Problem: among 10 point defects in crystals that contain aluminium, find one with a substitution energy within 0.100 eV of 1.026 eV. Method: HSE06, in the unnamed code, calculating one candidate after another.

The table below lists the change in volume per atom for each candidate, taken from earlier calculations.

| candidate | crystal structure | defect | change in volume (%) |
|---|---|---|---|
| Al2WMo5 | P-4m2 | Ti-doped, cell of 32 atoms | 0.00 |
| Al3Ni2 | P-3m1 | Pb-doped, cell of 30 atoms | 2.32 |
| AlNi | CsCl type | Si-doped, cell of 32 atoms | 1.23 |
| Al3Ru4Mo | I4/mmm | Ir-doped, cell of 32 atoms | 0.11 |
| Ti3AlC | Pm-3m | Ga-doped, cell of 40 atoms | −0.16 |
| Al5Mo | R-3c | As-doped, cell of 48 atoms | 0.32 |
| MnAl2Si | P6_3/mmc | Zn-doped, cell of 32 atoms | 0.07 |
| Al2Pt | antifluorite | Ir-doped, cell of 24 atoms | −0.31 |
| TaAlCo2 | Heusler | Ir-doped, cell of 32 atoms | 1.32 |
| Sr3Al2O6 | I4/mmm | P-doped, cell of 44 atoms | 4.31 |

We can be guided by a trend seen before in point defects in crystals that contain aluminium: those with a larger change in volume per atom mostly have a higher substitution energy. For the first candidate, P-doped Sr3Al2O6, we obtain a substitution energy of 7.680 eV. Too high. We therefore choose Ir-doped Al3Ru4Mo, whose change in volume per atom is smaller (0.11 %), and find −0.676 eV. The linear estimate from the last two results is a change in volume per atom of about 0.97 %. We take Si-doped AlNi, whose change in volume per atom of 1.23 % is nearest, and obtain 2.191 eV. Drawing a straight line through the last two points, we expect the target near a change in volume per atom of 0.77 %. The closest remaining candidate is As-doped Al5Mo, at 0.32 %, which yields 1.155 eV. At this point the search stops without a match. From the results so far and the rule that guided the search, the crystal we want should have a change in volume per atom between 0.11 % and 0.32 %, yet none of the untried candidates falls in that range. The closest result came from As-doped Al5Mo, with 1.155 eV.